# Selection by maximum zone-centre phonon frequency without LO shift among crystals of space group Cm

Of 10 crystals of space group Cm, the one whose maximum zone-centre phonon frequency without LO shift equals 430.52 cm⁻¹ to within 20.00 cm⁻¹ is to be identified. Calculations are done singly, with PET-MAD-S 1.6 using UPET.

The following table gives the known mean atomic mass of each candidate.

```
candidate   mean atomic mass (u)
Ge2Bi2Se5                 106.45
Pt2TeSe2S                 117.96
Al2GaBSb4                  77.69
MgCd5TeSe5                 92.40
ScSbTe2S                   90.80
AlGaIn2N4                  47.80
Zn7Te5SeS                  86.19
Ta2Nb2AsP3                 89.44
Si4GeC5                    24.50
Si4Ge4PbC                  62.21
```

For crystals of space group Cm, previous results indicate that the maximum zone-centre phonon frequency without LO shift is mostly lower when the mean atomic mass is higher. This is used to order the candidates. First, Ge2Bi2Se5 was calculated, giving 193.77 cm⁻¹. The value lies below the target. The next calculation was for Al2GaBSb4, which has a lower mean atomic mass (77.69 u), and the result was 515.90 cm⁻¹. Drawing a straight line through the previous two results pointed to a mean atomic mass of about 85.31 u. Among those left, Zn7Te5SeS (86.19 u) was closest. Its result was 287.51 cm⁻¹. After three runs, no crystal meeting the condition has been found. The results and the search rule together place the mean atomic mass of the wanted crystal between 77.69 u and 86.19 u, a range that no remaining candidate occupies. Nearest to the target of 430.52 cm⁻¹ was Al2GaBSb4, with 515.90 cm⁻¹.